# Tuning the minimum direct gap of PbTiO3 (P4mm) by strain along [110] under uniaxial stress

For PbTiO3 (P4mm), the strain along [110] under uniaxial stress is sought that gives a minimum direct gap of 4.500 eV, with a tolerance of 0.005 eV. All runs use PBEsol0 in VASP 6.6.1. No relaxation was performed at this stage. The structures had already been relaxed with PBE. The available settings are limited to -0.75, 0, +0.75 and +1.5 %, and each run uses one of these.

Run 1, at 0 %, gives 4.532 eV. The result lies above the target. A single run cannot indicate the direction of change, so a second is made at +0.75 %, returning 4.564 eV.

Estimate (straight line through the last two runs): about −0.75 %. Next run at −0.75 %, nearest available. Result: 4.499 eV. At −0.75 %, with 4.499 eV, the target is met. The search took three runs.